The runs below search for the biaxial strain in the (111) plane that gives ZnO (zinc blende) a maximum zone-centre phonon frequency without LO shift of 400.86 cm⁻¹, allowing 2.00 cm⁻¹ either way. They were done with PET-MAD-S 1.6 in UPET. Within this data set, results can only be looked up at -2, -1, 0, +1 and +2 %.

The search starts at 0 %, where the result is 389.50 cm⁻¹.

This is too low. With one run it is not yet clear which way to go, so a second run is made at −1 %. It gives 401.32 cm⁻¹.

This meets the target of 400.86 cm⁻¹ within the tolerance. The search took two runs in total.

An interpolation between the runs puts the setting for exactly 400.86 cm⁻¹ at about −0.96 %.